The question to be answered is which of 11 crystals of four elements has a density of 6.5 g/cm³, within 0.1 g/cm³. The density is calculated for one candidate at a time with HSE06 in the unnamed plane-wave code. The following table gives the known mean atomic mass of every candidate.

```
candidate            mean atomic mass (u)
GaInAg2S4 (I-4)                        66
Sc2Al2InN5 (C2/m)                      33
CdAu2SnTe4 (I-42m)                    142
ZrTa2SiC4 (P3m1)                       66
SiGePb6O2 (P4/mmm)                    138
Zr3Al3Ag2Pd (P-62m)                    75
Ti6TaCu4Mo (I4/mmm)                    68
HfZn3Al2Ga (C2/m)                      71
BeAg2SnS4 (I-4)                        59
AlGa3As3P (Pmm2)                       61
Mg2CdHgTe4 (P3m1)                     109
```

Among crystals of four elements, a higher mean atomic mass has mostly been found to go with a higher density. The choice of candidates is guided accordingly.

For BeAg2SnS4, taken first, the density comes out as 4.6 g/cm³. Since the result falls short of the target, the next candidate should have a higher mean atomic mass. Zr3Al3Ag2Pd is chosen (75 u), and 6.8 g/cm³ is obtained. If the last two results are joined by a straight line, the target corresponds to a mean atomic mass of roughly 73 u. Among those not yet calculated, HfZn3Al2Ga (71 u) is nearest, and the result is 6.5 g/cm³. The crystal sought has thus been found, after three runs.